### Selecting from crystals that contain aluminium on the basis of effective hole mass

The aim is to identify, from 11 crystals that contain aluminium, a crystal whose effective hole mass equals 0.57 mₑ with a tolerance of 0.03 mₑ. Candidates are calculated one after another with optB88-vdW in CP2K. Structural relaxation was carried out beforehand at the PBE level.

The candidates are listed below together with their minimum direct gap, as obtained in earlier calculations.

| candidate | structure | minimum direct gap (eV) |
|---|---|---|
| Al2GaB2N5 | R3m | 3.5 |
| Al5AgS8 | F-43m | 1.4 |
| Sc5Al3N8 | P2/m | 0.6 |
| AlGaB2N4 | P3m1 | 3.7 |
| LuAlCdC2 | P-4m2 | 1.3 |
| LuMgAlC2 | P-4m2 | 1.2 |
| Al2GaInO6 | R3 | 2.9 |
| Al4PN3 | Pm | 0.6 |
| LuZnAlC2 | P-4m2 | 1.1 |
| Al4In3As2P5 | Cm | 1.1 |
| Al3Ga3As5N | Pmm2 | 0.5 |

The choice of candidates is guided by the observation, from earlier results for crystals that contain aluminium, that a larger minimum direct gap tends to coincide with a larger effective hole mass.

1. The initial calculation, for Sc5Al3N8, returns an effective hole mass of 0.33 mₑ.
2. As this falls short of the target, a crystal with a larger minimum direct gap is chosen next: LuMgAlC2, with 1.2 eV, which gives 0.70 mₑ.
3. The result is above the target, so LuZnAlC2, with a smaller minimum direct gap of 1.1 eV, is calculated next and gives 0.57 mₑ.

With 0.57 mₑ, LuZnAlC2 satisfies the target of 0.57 mₑ after three runs.